Selecting from crystals of space group I4/mmm by mean nearest-neighbour distance

Which of 10 crystals of space group I4/mmm has a mean nearest-neighbour distance of 2.11 Å, within 0.03 Å? We calculate the mean nearest-neighbour distance one candidate at a time with PBEsol in GPAW 26.7.0.

Already known for all candidates is the mean atomic mass, shown below.

```
candidate,mean atomic mass (u)
Ba2SrCaTi4O12,39.3
Mn3Zn,57.5
LuYCl2F4,51.3
CeNi2Ge2,80.6
Zr2Cd,98.3
KAgO,54.3
SrCu2As2,72.9
Cs2SiCl2F4,49.0
RbI3,116.5
CsAuBr3,113.9
```

The choice is guided by earlier results for crystals of space group I4/mmm: those with a higher mean atomic mass mostly have a larger mean nearest-neighbour distance.

The calculation begins with Zr2Cd and yields 3.03 Å.

Since the value lies above the target, we turn to Ba2SrCaTi4O12, whose mean atomic mass is lower at 39.3 u. It gives 2.11 Å.

This crystal meets the target of 2.11 Å, ending the search after two runs.